In this protocol the biaxial strain in the (0001) plane is varied until the maximum zone-centre phonon frequency without LO shift of Fe3PO7 (R3m), calculated with PET-OMat-S in UPET, matches 1033.6 cm⁻¹ within 0.6 cm⁻¹. Within the present set of calculations, the setting can take only the values -2.25, -1.5, -0.75 and 0 %, and values in between are not accessible.

A first calculation at 0 % gives a value of 1028.3 cm⁻¹. The extreme setting used in the first run produced a value that was too low, which leaves only one side of the range open. The run with −1.5 % follows and gives 1035.1 cm⁻¹. With the target between the outcomes at −1.5 % and 0 %, the search moves to −0.75 %, a setting between the two, where the result is 1031.9 cm⁻¹. The search ends without a setting that satisfies the tolerance. Settings −1.5 % and −0.75 % are neighbours and their results enclose the target of 1033.6 cm⁻¹, yet both miss it by more than allowed. Interpolating linearly between them places the target near −1.15 %, while the closest actual result, 1035.1 cm⁻¹, belongs to −1.5 %.